Transverse strain of Al6AsP5 (Cm) as a function of strain along [001] under uniaxial stress

The strain along [001] under uniaxial stress at which the transverse strain of Al6AsP5 (Cm) reaches -0.534 %, within 0.050 %, is sought by calculations with GFN1-xTB in tblite. No settings other than -2, -1, +1 and +2 % can be used for runs.

The initial calculation is performed at -1 % and yields 0.272 %.
The value obtained so far is too high. Since a crystal that is stretched in one direction usually shrinks across it, +1 % was run next, and -0.263 % was obtained.
By linear estimate, the target should be reached at about +2.0 %. The next run is therefore made at +2 %, which gives -0.507 %.
The tolerance is met, and the search is concluded after three runs.